Search among sheets that contain hafnium for a target ionisation energy

Target: an ionisation energy of 5.470 eV, within 0.040 eV. Candidates: 13 sheets that contain hafnium. Each is calculated with PBE+D3(BJ) in the unnamed plane-wave code, one at a time. Earlier calculations give the mean nearest-neighbour distance for each candidate. These values are listed below.

```json
[
  {"candidate": "ZrHfS4", "form": "3 layers", "mean nearest-neighbour distance (Å)": 2.5442},
  {"candidate": "Hf2Se3S", "form": "2 layers", "mean nearest-neighbour distance (Å)": 2.6144},
  {"candidate": "Zr3Hf2S10", "form": "2 layers", "mean nearest-neighbour distance (Å)": 2.5488},
  {"candidate": "ZrHf2TiS8", "form": "2 layers", "mean nearest-neighbour distance (Å)": 2.4946},
  {"candidate": "HfSeS", "form": "3 layers", "mean nearest-neighbour distance (Å)": 2.5850},
  {"candidate": "ZrHfSn2S8", "form": "single layer", "mean nearest-neighbour distance (Å)": 2.5393},
  {"candidate": "Hf3SeS5", "form": "2 layers", "mean nearest-neighbour distance (Å)": 2.5494},
  {"candidate": "Hf4Se3S5", "form": "2 layers", "mean nearest-neighbour distance (Å)": 2.5721},
  {"candidate": "ZrHf2Te2S4", "form": "single layer", "mean nearest-neighbour distance (Å)": 2.6168},
  {"candidate": "HfSe2", "form": "parallel, Se over Se", "mean nearest-neighbour distance (Å)": 2.6727},
  {"candidate": "HfPt2S6", "form": "2 layers", "mean nearest-neighbour distance (Å)": 2.4135},
  {"candidate": "HfSn2SeS5", "form": "single layer", "mean nearest-neighbour distance (Å)": 2.5691},
  {"candidate": "Hf3TiSe8", "form": "single layer", "mean nearest-neighbour distance (Å)": 2.6259}
]
```

Among sheets that contain hafnium, earlier results link a larger mean nearest-neighbour distance to a lower ionisation energy in most cases. We use this to choose.

The first candidate is ZrHfSn2S8. Its ionisation energy comes out at 6.572 eV. The result exceeds the target. We move to HfSe2, with a larger mean nearest-neighbour distance of 2.6727 Å, and get 5.450 eV. This crystal matches the target. No further candidates are needed.